The question here is at which pressure the band gap of Ti3Bi4O12 (C2/m) reaches 1.980 eV, within 0.010 eV. I answered it with PBE calculations in VASP. I could run the calculations only at the following settings: 0, 4, 8 and 12 GPa.

My first calculation was made at 0 GPa and gave 1.796 eV. Since the first result, taken at the outermost setting, was too low, only one direction was left to explore. The next run used 4 GPa and returned 1.891 eV. A straight line through the last two runs reaches the target at about 7.7 GPa. The nearest available setting is 8 GPa, and it gave 1.975 eV. This is within the tolerance, so the search ended there after three runs.